Strain along [001] under uniaxial stress as a control on the mean nearest-neighbour distance of Ni3PdSi4 (Pm)

We ask at which strain along [001] under uniaxial stress the mean nearest-neighbour distance of Ni3PdSi4 (Pm) reaches 2.316 Å, within 0.001 Å, and answer this with SevenNet-l3i5 calculations in SevenNet 0.13.0. It should be kept in mind that the calculations were restricted to -1.2, 0, +1.2 and +2.4 %.

Starting at 0 %, the result is 2.313 Å.

The current value is too low, and the physics offers a clear guide here: stretching a crystal usually moves its atoms apart. Following this, the search turns to +1.2 %, where the value is 2.316 Å.

This meets the target of 2.316 Å within the tolerance, which concludes the search after two runs.